## Which pressure gives the wanted lattice parameter c for In2NiCu2Ag3 (R3m)

To find the pressure that gives In2NiCu2Ag3 (R3m) a lattice parameter c of 21.0269 Å (within 0.0500 Å), I ran VASP with PBEsol at several settings. We can only run it at 0, 5, 10, 15 and 20 GPa.

I began with a run at 0 GPa. It came out at 21.9025 Å. The value is too high. From physics, pressure usually shortens the lattice parameters. So the next run uses 5 GPa. The result is 21.6060 Å. From the last two runs, a linear estimate gives roughly 14.8 GPa. So I ran 15 GPa, the nearest setting. That gave 21.1712 Å. A straight line through the two latest results hits the target near 18.3 GPa. The nearest setting is 20 GPa, and there the result was 20.9948 Å. This lies within the tolerance of the target. The search took four runs.

All runs are in the table below, first to last.

```json
[
  {"pressure (GPa)": 0, "c (Å)": 21.9025},
  {"pressure (GPa)": 5, "c (Å)": 21.6060},
  {"pressure (GPa)": 15, "c (Å)": 21.1712},
  {"pressure (GPa)": 20, "c (Å)": 20.9948}
]
```